This section determines the pressure required for CsF (rock salt) to reach a mean nearest-neighbour distance of 2.92 Å within 0.01 Å. All runs were performed in GPAW at the PBEsol level. Only the settings 0, 2, 4 and 6 GPa can be used for the runs.

An initial calculation at 0 GPa resulted in 2.98 Å.

It is known that pressure usually brings the atoms closer together. Because the current value is too high, 2 GPa was chosen next, and it yielded 2.92 Å. This lies within the tolerance, and the search was completed.